For FeCu5Se6 (P3m1), the biaxial strain in the (0001) plane giving a net spin moment per atom of -0.01 μB, within 0.01 μB, is located through PBEsol calculations in VASP. Runs are possible only at -3, 0, +1.5 and +3 %.

At 0 %, the result is 0.13 μB. The value is above target. To find the direction, the next run is at -3 %: 0.00 μB. That meets the target within the tolerance. The search stops here after two runs.